**Which of the crystals of space group P-4m2 that contain sulfur has the wanted shear modulus**

The task: among 8 crystals of space group P-4m2 that contain sulfur, find one with a shear modulus of 19.2 GPa, give or take 0.5 GPa. Each candidate is calculated separately with LDA, using CP2K.

From earlier calculations we already know the volume per atom of every candidate:

| candidate | volume per atom (Å³) |
|---|---|
| SiGeS4 | 20.15 |
| Zn2SeS | 20.21 |
| CuInS2 | 20.31 |
| Cd2TeS | 28.70 |
| SiSnS4 | 21.72 |
| CdHgS2 | 24.58 |
| Hg2TeS | 29.12 |
| TiSiS4 | 20.56 |

Among crystals of space group P-4m2 that contain sulfur, a larger volume per atom has mostly gone with a lower shear modulus in earlier results, which tells us where to look. Starting with Cd2TeS, we get 15.9 GPa. This is too low, so a crystal with a smaller volume per atom is chosen next: CdHgS2, with a volume per atom of 24.58 Å³. It gives 16.9 GPa. Being below the target, the result points to a smaller volume per atom. For SiSnS4 (volume per atom 21.72 Å³), the calculation gave 19.3 GPa. This crystal fits the target, and the search is done.